Using UPET at the PET-OMat-S level, we calculate the lattice parameter a of 8 crystals of space group P4/m that contain oxygen one at a time until a value of 5.65 Å, within 0.02 Å, is found. Each candidate is listed below together with its mean atomic mass, which is known beforehand.

| candidate | mean atomic mass (u) |
|---|---|
| Li2TaAsO6 | 37 |
| Li2TaSbO6 | 41 |
| Sr2TiSnO6 | 44 |
| Sr2ZrSnO6 | 48 |
| Li2TaVO6 | 34 |
| Li2TaNbO6 | 38 |
| Li2VSbO6 | 28 |
| Li2TaPO6 | 32 |

Previous results for crystals of space group P4/m that contain oxygen reveal a positive correlation: those with a higher mean atomic mass mostly exhibit a larger lattice parameter a. This informs the order of evaluation. Li2TaAsO6 is calculated first and gives 5.21 Å. Since the result lies below the target, the next candidate should have a higher mean atomic mass. The choice is Sr2ZrSnO6 (48 u), giving 5.78 Å. From a linear estimate through the last two points, the target should lie at a mean atomic mass of approximately 45 u. We therefore calculate Sr2TiSnO6 (44 u), the nearest remaining candidate, obtaining 5.65 Å. The target is reproduced within the tolerance, and this crystal is accordingly selected.